I ask which of 14 crystals with the Heusler structure that contain gold has a formation energy of -0.243 eV/atom, within 0.030 eV/atom, and calculate the formation energy for one candidate at a time with PBEsol in VASP.

For each candidate, the table gives its mean nearest-neighbour distance from earlier calculations.

\begin{tabular}{lr}
\hline
candidate & mean nearest-neighbour distance (Å) \\
\hline
HfZnAu2 & 2.8093 \\
GaFe2Au & 2.5886 \\
Sr2AuP & 3.2120 \\
Au2PdSn & 2.8331 \\
TiGaAu2 & 2.7640 \\
NaAu2Sb & 2.9495 \\
Mg2AuAs & 2.8747 \\
ScZn2Au & 2.7369 \\
MnAlAu2 & 2.7250 \\
YAu2Sn & 2.9990 \\
Ni2AuSn & 2.6434 \\
PrCdAu2 & 3.0236 \\
Ba2AuAs & 3.3933 \\
LiMg2Au & 2.8186 \\
\hline
\end{tabular}

I choose candidates with the help of earlier results for crystals with the Heusler structure that contain gold: in these, the mean nearest-neighbour distance and the formation energy mostly move in opposite directions, so a larger mean nearest-neighbour distance points to a lower formation energy.

1. Beginning with Ba2AuAs, I get -0.954 eV/atom.
2. Too low. I therefore pick Mg2AuAs, whose mean nearest-neighbour distance is smaller at 2.8747 Å, and obtain -0.443 eV/atom.
3. Drawing a straight line through the two latest results, I expect the target at a mean nearest-neighbour distance of roughly 2.6717 Å. Among those left, Ni2AuSn, at 2.6434 Å, is nearest, and I obtain -0.163 eV/atom.
4. A straight line through the last two results puts the target at a mean nearest-neighbour distance of about 2.7095 Å. Of the candidates left, MnAlAu2 comes nearest with 2.7250 Å, and it gives -0.241 eV/atom.

The search is complete after four runs, since this is the crystal sought.